Finding the pressure that gives BaHgF4 (R-3m) a set band gap

At which pressure does the band gap of BaHgF4 (R-3m) reach 2.426 eV, within 0.010 eV? PBEsol calculations in VASP answer this. No setting other than 0, 2, 4 and 8 GPa can be run.

We start at 0 GPa and obtain 2.219 eV. An extreme setting was tried first. Its result falls short of the target, which leaves settings on one side only. Next: 2 GPa, with 2.279 eV.

A straight line through the last two runs reaches the target near 6.9 GPa. The nearest available setting is 8 GPa, which gives 2.431 eV. That meets the target 2.426 eV within the tolerance. Search complete after three runs.